## Matching a chosen refractive index at 589 nm among crystals that contain nitrogen: a worked exercise

The task is to find, among 12 crystals that contain nitrogen, a crystal with a refractive index at 589 nm of 3.1, within 0.1. The refractive index at 589 nm is computed for one candidate after another, using PBEsol in VASP.

We already know the band gap for every candidate from earlier calculations. They are collected in the following table.

```
candidate	structure	band gap (eV)
Sc2In2N3F3	C2	1.72
ZnCdC2N4	R-3m	2.13
Sc3GaN4	P-43m	1.95
Zr2TiMoN2	Amm2	0.00
ZnCdC2N4	P-3m1	2.13
Zr2TiTaN2	Amm2	0.00
Al3B3SbP2N3	P31m	0.51
Ge2PN3	P2_1	0.68
GaN	zinc blende	1.73
Lu3AlN	Pm-3m	0.00
AlGa4In3N8	Pm	0.76
CsMg4AsN2	P4/mmm	0.35
```

We can use a trend found in earlier results for crystals that contain nitrogen. In these crystals, the refractive index at 589 nm is mostly lower where the band gap is larger. That guides our choice.

1. First we take AlGa4In3N8. Its refractive index at 589 nm is 2.6.
2. This is too low. So we choose a crystal with a smaller band gap: Zr2TiMoN2, with 0.00 eV. It gives 3.3.
3. A linear estimate from the last two results suggests a band gap of about 0.22 eV. Among those left, CsMg4AsN2 is nearest, at 0.35 eV. Its result is 3.1.

This is within the tolerance. So this crystal is the one we were looking for.